**Pressure as a handle on the lattice parameter a of In2SeS (P6_3mc)**

Using PBE+D3(BJ) in VASP, we vary the pressure for In2SeS (P6_3mc) until its lattice parameter a comes to 3.90 Å, within 0.01 Å. Runs are possible only at the following settings: 0, 1, 2 and 4 GPa.

The first run, at 4 GPa, gives 3.84 Å. Our value is too low. It is known that pressure usually shortens the lattice parameters. Following that, we try 2 GPa and obtain 3.90 Å. That is close enough to the target of 3.90 Å, and the search stops.